The question addressed is which biaxial strain in its plane brings the minimum direct gap of W3Se2S4 (single layer) to 1.334 eV, within 0.030 eV. Answers are obtained from PBEsol calculations carried out in GPAW 26.7.0. Within this study, a crystal can be evaluated at 0, +1.5, +3 and +4.5 % only.

The first run, at +1.5 %, gives 1.666 eV.

The value is too high. Since one run alone does not indicate the direction, a further calculation is performed at 0 %. It yields 1.869 eV.

A linear estimate from the two latest runs gives approximately +4.0 %. The nearest available setting is +4.5 %, where the result is 1.333 eV.

This agrees with the target of 1.334 eV within the tolerance, and the search ends after three runs.